This search asks which strain along [110] under uniaxial stress gives Al4CuRh (I422) a uniaxial stress of 1.62 GPa, to within 0.30 GPa. Each step is an AM05 calculation in VASP. We can compute the crystal only at -2, -1, +1 and +2 %.

We start at -2 % and obtain -3.03 GPa. So far the result is too low, and physics points the way: more stretching needs more tensile stress. The search therefore tries -1 % and obtains -1.47 GPa. A straight line through the last two runs reaches the target at about +1.0 %. The nearest available setting is +1 %, and it gives 1.43 GPa. At +1 %, the result of 1.43 GPa lies within the tolerance, and the search ends after three runs.